The question was which of 12 crystals that contain hafnium has a band gap of 3.206 eV, within 0.200 eV. We calculated the band gap for one candidate at a time with SCAN in VASP. Before these calculations, all structures had already been relaxed with LDA.

For each candidate, the mean atomic mass was known beforehand:

```json
[
  {"candidate": "Hf5GeN8", "structure": "Pm", "mean atomic mass (u)": 77},
  {"candidate": "HfGeO4", "structure": "P2_1/m", "mean atomic mass (u)": 53},
  {"candidate": "Zr3HfO8", "structure": "Pmm2", "mean atomic mass (u)": 48},
  {"candidate": "HfWSi4", "structure": "F222", "mean atomic mass (u)": 79},
  {"candidate": "HfTiC2", "structure": "P-6m2", "mean atomic mass (u)": 63},
  {"candidate": "HfNbV2Se8", "structure": "P2/m", "mean atomic mass (u)": 84},
  {"candidate": "Zr2HfS6", "structure": "P-3m1", "mean atomic mass (u)": 61},
  {"candidate": "Hf3TiO8", "structure": "Pmm2", "mean atomic mass (u)": 59},
  {"candidate": "HfGe3O8", "structure": "C2/m", "mean atomic mass (u)": 44},
  {"candidate": "Sc4ZrHfSi2O14", "structure": "Cm", "mean atomic mass (u)": 33},
  {"candidate": "HfSi2O6", "structure": "C222", "mean atomic mass (u)": 37},
  {"candidate": "HfTiRu2N2", "structure": "P4mm", "mean atomic mass (u)": 76}
]
```

Among crystals that contain hafnium, a higher mean atomic mass had mostly gone with a smaller band gap in earlier results, and we chose candidates accordingly.

First calculated was HfTiRu2N2, with a band gap of 0.000 eV. Too low. The next candidate, HfGeO4, had a lower mean atomic mass of 53 u and came out at 4.263 eV. From a linear estimate through the last two results, the target lay near a mean atomic mass of 59 u. Of the candidates left, Hf3TiO8 came closest with 59 u. It gave 3.116 eV. The result was within the tolerance, and the search ended with this crystal.